## Tuning the maximum zone-centre phonon frequency without LO shift of InBSbP (R3m) by pressure

Target: a maximum zone-centre phonon frequency without LO shift of 540 cm⁻¹ for InBSbP (R3m), within 4 cm⁻¹. The setting varied is pressure, and the maximum zone-centre phonon frequency without LO shift is calculated with MACE-MPA-0 using MACE. Runs are available only at 0, 1.5, 3 and 6 GPa.

Run 1 was made at 0 GPa and gave 520 cm⁻¹. Run one was made at the end of the range and returned too low a value. That leaves settings on one side only. 3 GPa comes next and gives 556 cm⁻¹. On a linear estimate the target lies at about 1.7 GPa. Running at the nearest available setting, 1.5 GPa, yields 538 cm⁻¹. This lies within tolerance of the target of 540 cm⁻¹, and the search ends after three runs.